**Finding the strain along [100] under uniaxial stress that gives TaNb3P4 (C2) a chosen density**

The aim here is to find the strain along [100] under uniaxial stress at which TaNb3P4 (C2) has a density of 7.676 g/cm³, within 0.005 g/cm³. The density was calculated with WC in SIESTA 5.4.2. Only the settings 0, +0.75, +1.5 and +2.25 % are accessible in these calculations.

A first run at 0 % gives 7.736 g/cm³. Our value is too high. We know that stretching a crystal usually lowers its density, so the next setting to try is +1.5 %, and it yields 7.673 g/cm³. This value is close enough to the target of 7.676 g/cm³, and no further runs are needed.